Target: minimum direct gap of 2.54 eV, within 0.20 eV, among 9 crystals that contain scandium. Method HISS, program unnamed, one candidate per run.

The candidates are listed with their known mean atomic masses:

| candidate | mean atomic mass (u) |
|---|---|
| Y2Sc2InN5 (C2/m) | 45.3 |
| Sc2Ga2InN5 (C2/m) | 41.4 |
| ScZnCuSe3 (Cm) | 68.5 |
| Sc2TaN3O (Immm) | 47.0 |
| Sc2Al2InN5 (C2/m) | 32.9 |
| ScCuTe2 (I-42d) | 90.9 |
| ScGaO3 (R-3c) | 32.5 |
| ScNbO4 (P2/c) | 33.6 |
| ScIn3N4 (P-43m) | 55.7 |

The selection was guided by earlier results for crystals that contain scandium, according to which those with a higher mean atomic mass mostly have a smaller minimum direct gap.

The search begins with Sc2TaN3O, which gives 1.71 eV. The value falls short of the target. A lower mean atomic mass is chosen, that of Sc2Ga2InN5 (41.4 u), giving 3.97 eV. The target corresponds, by a straight line through the two latest results, to a mean atomic mass of about 44.9 u. Y2Sc2InN5 is closest at 45.3 u. It gives 2.64 eV. The crystal sought is therefore this one. No further candidates were examined.